Using GPAW 26.7.0 and HSE06@PBE, we search for the biaxial strain in the (10-10) plane at which SiPbC2 (P3m1) reaches a minimum direct gap of 1.44 eV within 0.01 eV. All geometries come from an earlier relaxation with PBE. Calculations are available only at the following settings: -1.5, -1, -0.5 and 0 %.

Starting at 0 %, the calculation yields 1.38 eV.

Our first choice was an extreme setting, and it produced a value that is too low. Only one side of the range is left to search. Running -0.5 % gives 1.44 eV. Here the result meets the target within the tolerance, and the search is complete after two runs.